Finding the biaxial strain in the (0001) plane that gives TiSiC2 (P3m1) a chosen strain normal to the plane

We seek the biaxial strain in the (0001) plane at which TiSiC2 (P3m1) has a strain normal to the plane of -1.148 %, to within 0.200 %. The answer comes from PBE calculations run in Quantum ESPRESSO 7.5. The accessible settings are limited to -2, -1, +1 and +2 %.

At -2 %, the first calculation gives 2.101 %.

The value so far is too high. It is known that a crystal that is stretched in a plane usually gets thinner across it. The next run therefore uses -1 %, which gives 1.091 %.

A linear estimate from the last two results points to about +1.2 %. The closest setting that can be used is +1 %. It yields -1.178 %.

This lies within the tolerance of the target, and the search ends.